We have 10 mercury-doped crystals and want one whose substitution energy is 4.91 eV, plus or minus 0.20 eV. One candidate at a time, we calculate it with PET-OMat-S in UPET.

From earlier calculations, we already know the distance to the site's neighbours of each candidate:

```
candidate   crystal structure                      defect  mean distance to neighbours (Å)
Li2TaNbO6                  R3  Hg-doped, cell of 40 atoms                             2.46
AlGaIn2O6                  R3  Hg-doped, cell of 40 atoms                             2.34
ScAl2InS6                  R3  Hg-doped, cell of 40 atoms                             2.90
Al3InSb3As                R3m  Hg-doped, cell of 32 atoms                             2.78
Al2GaInSb4                 Pm  Hg-doped, cell of 32 atoms                             2.82
Sr3CdF8                 Pm-3m  Hg-doped, cell of 48 atoms                             2.49
AuPt                  WC type  Hg-doped, cell of 36 atoms                             2.89
Al5In3P8                   Cm  Hg-doped, cell of 32 atoms                             2.55
Ag                        fcc  Hg-doped, cell of 27 atoms                             2.97
CdSe                 wurtzite  Hg-doped, cell of 36 atoms                             2.71
```

We can lean on what is known for mercury-doped crystals. There, those with a larger distance to the site's neighbours have mostly shown a lower substitution energy, and this guides the choice. The first candidate is Hg-doped ScAl2InS6, which gives 3.09 eV. The result is below the target, so we pick a crystal with a smaller distance to the site's neighbours, namely Hg-doped CdSe at 2.71 Å, and get 0.89 eV. Against what the rule of thumb suggests, Hg-doped CdSe takes us further from the target, which shows the distance to the site's neighbours isn't the whole story. Since that's too low, we look for a smaller distance to the site's neighbours. For Hg-doped AlGaIn2O6 the distance to the site's neighbours is 2.34 Å, and the result is 8.01 eV. The linear estimate says a distance to the site's neighbours of about 2.50 Å. The best match left is Hg-doped Sr3CdF8, with 2.49 Å, and it comes out at 2.26 eV. A straight line through the last two results puts the target at a distance to the site's neighbours of about 2.42 Å. Of the crystals left, Hg-doped Li2TaNbO6 comes nearest with 2.46 Å, and it gives 4.90 eV. So this crystal is the match, and the search ends after five runs.